It was to be found at which pressure the lattice parameter a of MgCuPCl (Pmm2) comes to 3.361 Å, within 0.010 Å. For this, calculations were run with PBE in GPAW. Runs can only be carried out at the following settings: 0, 1.5, 3 and 6 GPa.

A first run was made at 0 GPa and gave 3.503 Å. Because the result so far was too high and pressure usually shortens the lattice parameters, 1.5 GPa was chosen next. It gave 3.431 Å. A straight line through the last two results gives about 3.0 GPa for the target. The nearest available setting is 3 GPa, which gave 3.365 Å. This lies within the tolerance, and the search was stopped after three runs.